## CdTe (zinc blende): setting the mean nearest-neighbour distance by biaxial strain in the (001) plane

The question is which biaxial strain in the (001) plane brings the mean nearest-neighbour distance of CdTe (zinc blende) to 2.825 Å, within 0.001 Å. Calculations with SCAN in GPAW answer it. The set of possible settings is limited to 0, +1, +2 and +3 %.

The search starts at +2 %. The result is 2.830 Å.

The value so far is too high. It is known that stretching a crystal usually moves its atoms apart. This points to +1 %. The run there gave 2.824 Å. This matches the target within the tolerance. The search ends here.